The question here is at which strain along [0001] under uniaxial stress the transverse strain of ScFeGe (P-62m) reaches -0.263 %, within 0.050 %. I answered it with PBE calculations in GPAW 26.7.0. Only a fixed set of settings could be run, namely -1.6, -0.8, +0.8 and +1.6 %.

The starting point was -0.8 %, where the value came out as 0.243 %. It is known that a crystal that is stretched in one direction usually shrinks across it. Because the current value was too high, this pointed to +1.6 % as the next setting, and the run there gave -0.482 %.

The last two runs, joined by a straight line, point to about +0.88 %. I therefore calculated at +0.8 % and obtained -0.243 %. Since this value lies within the tolerance, no further runs were needed, and the search took three runs in total.